# Searching over the share of P replaced by As for a wanted volume per atom of CaAgP (P-62m)

Here we search for the share of P replaced by As that gives CaAgP (P-62m) a volume per atom of 20.18 Å³, to within 0.07 Å³. The calculations are done with PBEsol, using VASP 6.6.1. To answer this, we work with a short list of settings: 0, 33.3, 66.7, 83.3 and 100 %. No other settings can be used for the runs.

The first run, at 83.3 %, gives 20.39 Å³. This is too high. From one run alone we cannot tell which way to move, so a second run is made at 33.3 %. It gives 19.64 Å³. A straight line through the last two runs reaches the target at about 69 %. The nearest setting available is 66.7 %, and it gives 20.14 Å³. This is within the tolerance, so we stop. In total the search needed three runs.